Which thickness of a film with (110) faces gives HgTe (zinc blende) an electron affinity of 4.39 eV, within 0.04 eV? Calculations with SCAN in VASP 6.6.1 settle this. All structures come from a prior relaxation with PBE. We pick the answer from 4.7, 7.1, 9.4 and 11.8 Å, because those are the only settings we can run.

We begin with 4.7 Å, which gives 3.91 eV.
Our first run sits at an extreme setting, and its value comes out too low. Only settings on one side remain, so we try 7.1 Å next, which gives 4.36 eV.
That is close enough to the target of 4.39 eV, and the search ends.